**Screening films that contain palladium by maximum atomic spin moment**

Using SIESTA with PBE, candidates from 15 films that contain palladium are calculated one by one until the maximum atomic spin moment matches 2.07 μB within 0.10 μB. Before these calculations, the structures had been relaxed with another method, PBEsol.

Known from earlier calculations, the density of states near the Fermi level of each candidate is given in the following table.

```
candidate        crystal structure                    film  DOS within 0.2 eV of the Fermi level (states/eV per atom)
Ni5Pd(100)                       –  8 Å, Ni at the surface                                                        1.7
VMnNiPd(110)                     –   8 Å, V at the surface                                                        1.1
MnCrNiPd(110)                    –  8 Å, Cr at the surface                                                        1.1
FePd(11-20)                   R-3m                   5.3 Å                                                        0.9
FeNi2Pd2Pt(100)                 C2                   4.3 Å                                                        1.1
Ni3Pd2(100)                      –  7 Å, Pd at the surface                                                        1.6
CoNi2Pd2(110)                 I4mm                   7.4 Å                                                        1.4
NiCuPd2(110)                     –  8 Å, Cu at the surface                                                        1.4
NiAuPd2(110)                     –  8 Å, Au at the surface                                                        1.3
CoNiPd(110)                   I4mm                   7.3 Å                                                        1.2
Ni6PdPt(110)                     –  8 Å, Pt at the surface                                                        1.7
Ni6AuPd(110)                     –  8 Å, Au at the surface                                                        1.6
Mn2Ni3Pd(100)                    –  8 Å, Mn at the surface                                                        0.9
InNi3Pd(100)                     –  7 Å, In at the surface                                                        1.4
FePdRu6(0001)                    –  8 Å, Pd at the surface                                                        1.1
```

Earlier results for films that contain palladium show that those with a higher density of states near the Fermi level mostly have a smaller maximum atomic spin moment, and this guides the choice.

We start with InNi3Pd(100). Its maximum atomic spin moment comes out as 0.58 μB. The result is too low, so the search moves to a lower density of states near the Fermi level. For VMnNiPd(110), with 1.1 states/eV per atom, the value is 3.58 μB. The last two results, joined by a straight line, point to a density of states near the Fermi level of about 1.3 states/eV per atom. Of those left, NiAuPd2(110) with 1.3 states/eV per atom is nearest. It yields 0.84 μB. From a linear estimate based on the last two results, the target lies near a density of states near the Fermi level of 1.2 states/eV per atom. We take CoNiPd(110) (1.2 states/eV per atom) and get 2.02 μB. The search among the candidates therefore ends with this crystal, whose result lies within the tolerance.